### How we set the minimum direct gap of AlGaIn2O6 (P-6m2) by changing the pressure

The question was at which pressure the minimum direct gap of AlGaIn2O6 (P-6m2) would reach 2.650 eV, within 0.020 eV, and we answered it with LDA calculations in the unnamed plane-wave code. Only the settings 0, 2, 4 and 8 GPa are admissible for the calculations.

We started at 0 GPa and got 2.354 eV.

That first run, at the outermost setting, gave a value that was too low. Nothing lay past it, so we went the other way to 4 GPa, and the result was 2.510 eV.

We drew a straight line through the last two points, which hit the target near 7.6 GPa. We ran at 8 GPa, the closest setting we had, and got 2.655 eV.

This result was close enough to the target of 2.650 eV, and the search ended after three runs.